Searching crystals that contain barium for a target bulk modulus

The aim is to find, among 8 crystals that contain barium, one with a bulk modulus of 146.52 GPa to within 1.00 GPa. Each candidate was calculated in turn with r2SCAN+rVV10 in VASP.

The table gives the mean nearest-neighbour distance of each candidate, taken from earlier calculations.

| candidate | mean nearest-neighbour distance (Å) |
|---|---|
| BaGaO2F (P4/mmm) | 2.15 |
| Ba2ZrPbO6 (I4/m) | 2.24 |
| BaSrTi2O6 (Fm-3m) | 2.14 |
| BaScO2F (P4/mmm) | 2.25 |
| Ba2ScGaO4F2 (I4/mmm) | 2.17 |
| BaPbBi2 (P4/mmm) | 3.59 |
| BaZrO3 (cubic perovskite) | 2.28 |
| Ba2NiMoO6 (Fm-3m) | 2.12 |

Earlier results for crystals that contain barium suggest that the bulk modulus is mostly lower where the mean nearest-neighbour distance is larger, and the search uses this as a guide.

The search starts with BaScO2F, giving 133.49 GPa.

The value is too low, so the next candidate, Ba2NiMoO6, has a smaller mean nearest-neighbour distance (2.12 Å). It yields 150.98 GPa.

The last two results, taken on a straight line, point to a mean nearest-neighbour distance near 2.15 Å. Next is BaGaO2F, closest at 2.15 Å. It gives 147.12 GPa.

This is the crystal sought, so the search ends here.